Notes on pressure and the target lattice parameter b of In8Te6SeS (Cmm2)

Target: a lattice parameter b of 11.377 Å for In8Te6SeS (Cmm2), within 0.040 Å. To get there, the pressure is changed and each run is calculated in UPET 0.3.1 with PET-MAD-S 1.6. Runs can be done only at 0, 1.5, 3 and 4.5 GPa.

Starting at 1.5 GPa, the calculation gives 11.637 Å. Current value too high. As pressure usually shortens the lattice parameters, 4.5 GPa is the setting to try now. It gives 11.195 Å.

Drawing a straight line through the two latest results points to roughly 3.3 GPa. At 3 GPa, the nearest setting, the value is 11.393 Å. This meets the target of 11.377 Å. Search ends.